A net spin moment per atom of 0.527 μB, to within 0.020 μB, is the aim of a search among 8 crystals that contain molybdenum. Candidates are calculated one at a time with LDA in the unnamed plane-wave code. The table below lists the volume per atom of the candidates as known from earlier calculations.

| candidate | structure | volume per atom (Å³) |
|---|---|---|
| AlCo2Mo | Heusler | 11.9 |
| LiMoPO5 | Pnma | 10.8 |
| ReW2MoS8 | P-6m2 | 16.9 |
| Sr2TiMoO6 | I4/m | 11.7 |
| AlFe2Mo | Heusler | 11.8 |
| MnMoN2 | P6_3/mmc | 8.8 |
| TiNbVMoO8 | Cm | 11.9 |
| Co7W3Mo3 | R3m | 12.0 |

The choice is guided by earlier results for crystals that contain molybdenum, in which those with a larger volume per atom mostly have a smaller net spin moment per atom.

Co7W3Mo3 is calculated first and yields 0.065 μB.

The value lies below the target. The next candidate, MnMoN2, has a smaller volume per atom (8.8 Å³) and yields 0.526 μB.

The crystal sought is thus found after two runs.